I want the biaxial strain in the (010) plane at which ZnSiN2 (Pna2_1) has a band gap of 3.06 eV, to within 0.02 eV. To find it, I run PBE calculations in CP2K 2026.2. For the calculations, I am limited to -2, -1, 0, +1 and +2 %.

A first run at +1 % yields 3.15 eV. The value is above the target. To learn which direction lowers it, I run a second point at 0 % and get 3.23 eV. A linear estimate from the last two runs puts the target at about +2.1 %. I use the nearest setting, +2 %, and obtain 3.05 eV. This is within the tolerance, so the search ends here after three runs.